Reaching a target density in TiWO5 (I4mm) by varying the pressure

The task is to find the pressure that brings the density of TiWO5 (I4mm) to 4.71 g/cm³, within 0.02 g/cm³. Each run is a PET-MAD-S 1.6+D3(BJ) calculation in UPET. Only the settings 0, 3, 6, 9 and 12 GPa are open to us.

First run: at 9 GPa, the result is 4.62 g/cm³. At this point the value is too low. A known fact helps here: pressure raises the density. It points the search toward 12 GPa. The value for 12 GPa is 4.72 g/cm³. That result is close enough to the target of 4.71 g/cm³. The search stops here.